Among 10 crystals of space group P4/mmm, I'm looking for one whose longitudinal speed of sound comes to 6.607 km/s, within 0.090 km/s. Method: PBEsol in GPAW, one candidate per run.

The table lists the mean nearest-neighbour distance of each candidate, known from previous calculations.

| candidate | mean nearest-neighbour distance (Å) |
|---|---|
| ZnNi | 2.48 |
| CsCd4P3 | 2.77 |
| Ba2ZrHfO6 | 2.26 |
| CoNiSn2 | 2.69 |
| YAlAs2 | 2.77 |
| Ge4Se3S | 2.72 |
| CuPt | 2.63 |
| NbAlCo2 | 2.50 |
| TaPt | 2.79 |
| TiAl5Ir | 2.58 |

Among crystals of space group P4/mmm, a larger mean nearest-neighbour distance has mostly gone with a lower longitudinal speed of sound in earlier results, so the search uses that as a guide.

1. I started with YAlAs2, which gives a longitudinal speed of sound of 5.081 km/s.
2. That's too low, so next is a crystal with a smaller mean nearest-neighbour distance: NbAlCo2, at 2.50 Å. It gives 6.603 km/s.

This crystal fits the target of 6.607 km/s. The search ends here.